Sr4As2O (I4/mmm): the strain along [110] under uniaxial stress required for a specified density

The aim was to find the strain along [110] under uniaxial stress at which the density of Sr4As2O (I4/mmm) reached 4.580 g/cm³ within 0.007 g/cm³. This was determined from PBEsol calculations in VASP 6.6.1. The grid of settings comprised -1.5, 0, +1.5 and +3 % only.

A first calculation was made at 0 % and gave 4.560 g/cm³. Because stretching a crystal usually lowers its density, and the result up to that point was too low, -1.5 % was chosen next. It gave 4.595 g/cm³. The settings -1.5 % and 0 % are neighbours, and the target of 4.580 g/cm³ lay between their results. Neither result fell within the tolerance, so the search ended without a match. The closest was -1.5 % at 4.595 g/cm³. A linear estimate between the two put the target near -0.9 %.